Among 11 crystals of space group R3m that contain sulfur, we search for one with a band gap of 3.5 eV within 0.1 eV, calculating each candidate separately with HSE06 in VASP. The crystal structures had been relaxed with PBE before these calculations.

The candidates and their known mean atomic masses are listed in the table.

```
candidate   mean atomic mass (u)
In2CS                      68.43
Na3SI                      45.59
ZnBe3Te2S2                 51.47
ZnAlInS4                   47.92
Mg2Zn3S5                   40.51
NaCu3SO                    43.61
Zn5Cd2Te6S                 96.38
CrCuS2                     44.92
Tl3S3N                    103.33
CuAg3SO                    72.54
SrCaTeS                    71.84
```

The next candidate was chosen using a trend from earlier results for crystals of space group R3m that contain sulfur: a higher mean atomic mass mostly goes with a smaller band gap.

NaCu3SO is calculated first, with a result of 3.3 eV.

This is too low, so a crystal with a lower mean atomic mass is next: Mg2Zn3S5, whose mean atomic mass is 40.51 u. It gives 3.5 eV.

The result matches the target of 3.5 eV within the tolerance, so this crystal is the one sought.